## Tuning the minimum direct gap of Ga2AsP (R3m) through the biaxial strain in the (0001) plane

To find the biaxial strain in the (0001) plane at which Ga2AsP (R3m) attains a minimum direct gap of 0.658 eV, within 0.040 eV, we performed a series of LDA (VWN) calculations with FLEUR. Structural relaxation had been carried out separately with PBEsol before the properties were computed. Since runs are possible only at -1, 0, +1 and +2 %, the answer is restricted to these values.

We began at 0 %, where the calculation yields 0.824 eV. The result lies above the target. Because one run alone does not indicate the direction of change, we carried out a second calculation at +1 %, which yields 0.730 eV.

From a linear estimate through the previous two runs, the target should lie at about +1.8 %. The closest setting that can be used is +2 %, and it gives 0.541 eV. The search closed without success. Of the two adjacent settings +1 % and +2 %, whose results enclose the target of 0.658 eV, +1 % comes nearer with 0.730 eV, but still lies outside the tolerance, as does the other. Interpolating linearly between them gives about +1.4 % for the target.